Finding the biaxial strain in the (0001) plane that gives GaAuTe2 (P3m1) a chosen strain normal to the plane

At which biaxial strain in the (0001) plane does the strain normal to the plane of GaAuTe2 (P3m1) reach 1.178 %, within 0.200 %? PET-MAD-S 1.6 calculations in UPET answer this. Runs are possible at -2, -1, +1 and +2 %, and at no other setting.

We start at +1 % and obtain -0.682 %. We know that a crystal that is stretched in a plane usually gets thinner across it. With the current value too low, this points to -2 %, which yields 1.643 %.

Through the last two results, a straight line hits the target near -1.4 %. At -1 %, the nearest setting we can use, we get 0.766 %. No available setting meets the tolerance. The neighbours -2 % and -1 % bracket the target 1.178 %, and -1 % comes closest with 0.766 %. Linear interpolation between them puts the target at about -1.5 %.